The task is to find, among 15 crystals of two elements, a crystal with a minimum direct gap of 7.020 eV, give or take 0.300 eV. We compute the candidates one by one with WC+SOC in Elk 10.4.9. Geometries were taken from an earlier relaxation with PBEsol.

Known values of the mean atomic mass for the candidates:

```
candidate           mean atomic mass (u)
MgF2 (fluorite)                       21
CaSe (rock salt)                      60
GaAs (wurtzite)                       72
ZnTe (zinc blende)                    96
CaF2 (fluorite)                       26
GaAs (zinc blende)                    72
BaF2 (fluorite)                       58
CdSe (wurtzite)                       96
InP (zinc blende)                     73
GaN (zinc blende)                     42
KBr (P6_3/mmc)                        60
KBr (rock salt)                       60
KBr (zinc blende)                     60
BeTe (zinc blende)                    68
MgTe (zinc blende)                    76
```

We use a trend from earlier results for crystals of two elements: where the mean atomic mass is higher, the minimum direct gap is mostly smaller.

For MgTe, the first candidate, the minimum direct gap is 2.068 eV.

Since the result is too low, the next candidate has a lower mean atomic mass: GaN, at 42 u, giving 1.696 eV.

GaN does not follow the rule of thumb and lands further off. The mean atomic mass is not the whole story. We go on. Since the result is too low, the next candidate has a lower mean atomic mass: MgF2, at 21 u, giving 6.941 eV.

This is the crystal we wanted. We stop here.